### Substitution energy among tantalum-doped crystals

Which of 14 tantalum-doped crystals has a substitution energy of 2.22 eV, within 0.20 eV? Candidates are calculated one by one with MACE-MPA-0 in MACE. Change in volume per atom of the candidates, from earlier calculations:

| candidate | crystal structure | defect | change in volume (%) |
|---|---|---|---|
| HfAl3 | I4/mmm | Ta-doped, cell of 40 atoms | -0.87 |
| HfOs2 | P6_3/mmc | Ta-doped, cell of 36 atoms | -0.53 |
| Hf2Nb3WN6 | P3m1 | Ta-doped, cell of 48 atoms | 0.66 |
| V3B2 | P4/mbm | Ta-doped, cell of 30 atoms | 1.43 |
| Ca3VAs2C | P-6m2 | Ta-doped, cell of 28 atoms | 0.72 |
| ZrHfO4 | I-4m2 | Ta-doped, cell of 30 atoms | -1.13 |
| VFeRu2 | Heusler | Ta-doped, cell of 32 atoms | 1.29 |
| W4MoN5 | P-6m2 | Ta-doped, cell of 40 atoms | 0.61 |
| LaSbO4 | Pbcn | Ta-doped, cell of 48 atoms | -0.12 |
| Zr2Ti3 | Cm | Ta-doped, cell of 30 atoms | 0.06 |
| ZrHf3C4 | R-3m | Ta-doped, cell of 32 atoms | -0.93 |
| ScAg | CsCl type | Ta-doped, cell of 32 atoms | -1.39 |
| Ru7Mo | Cmm2 | Ta-doped, cell of 32 atoms | 0.42 |
| Ti4Co4SbAs3 | P-43m | Ta-doped, cell of 24 atoms | 0.47 |

Earlier results for tantalum-doped crystals show that a larger change in volume per atom mostly comes with a lower substitution energy. This guides the choice of candidate.

Starting point Ta-doped LaSbO4, result -5.12 eV. Result too low. Next candidate Ta-doped ScAg, change in volume per atom -1.39 %, smaller than before. Result 2.08 eV. Match found after two runs: this is the crystal that was sought.